To find the biaxial strain in the (110) plane at which the strain normal to the plane of Sr2ZrSnO6 (I4/m) comes to 1.39 % within 0.10 %, we ran PET-OMat-S calculations in UPET. Calculations could be set up at -2, -1, +1 and +2 % and at no other settings.

The search began at +2 %. The result was -1.18 %.

Because a crystal that is stretched in a plane usually gets thinner across it and the last result was too low, the next setting followed directly: +1 %. Its run gave -0.62 %.

From a linear estimate through the last two runs, the target lay at about -2.6 %. We ran the nearest available setting, -2 %, and got 1.37 %.

The target was met at -2 % with 1.37 %.

The runs described above are collected in the following table, in the order they were made.

```
strain (%)  normal strain (%)
2                       -1.18
1                       -0.62
-2                       1.37
```